Among 10 point defects in crystals that contain chlorine, one with a maximum gap near the Fermi level of 5.14 eV within 0.08 eV is sought. The calculations use PBE+D3(BJ) in the unnamed plane-wave code, one candidate at a time.

Listed here is distance to the site's neighbours for the candidates, as found in earlier calculations.

```
candidate     crystal structure                      defect  mean distance to neighbours (Å)
Al2PBrCl2                  P2/m  Ti-doped, cell of 24 atoms                            2.416
Cd2BrCl3                   P3m1   O-doped, cell of 24 atoms                            2.288
SbI3Cl8                     P-1   O-doped, cell of 36 atoms                            1.847
CdCl2                     P-4m2  Cu-doped, cell of 24 atoms                            2.256
Ti2BrN2Cl                  Pmm2   S-doped, cell of 24 atoms                            2.409
CaCl2                      R-3m  Br-doped, cell of 48 atoms                            2.885
HfTiCl8                      P2  Se-doped, cell of 30 atoms                            2.657
VBrCl                        Cm  Se-doped, cell of 36 atoms                            2.467
Ir2Br3Cl3                    Pm   S-doped, cell of 32 atoms                            2.249
Zr2TiSnN4Cl4               Fmm2  Sb-doped, cell of 36 atoms                            2.122
```

The choice of candidates draws on earlier results for point defects in crystals that contain chlorine, in which those with a larger distance to the site's neighbours mostly show a larger maximum gap near the Fermi level.

The first candidate is Se-doped HfTiCl8, with a maximum gap near the Fermi level of 0.90 eV. Since the result is too low, Br-doped CaCl2 is chosen next for its larger distance to the site's neighbours of 2.885 Å, and it gives 5.09 eV. With this result the crystal that was looked for has been found.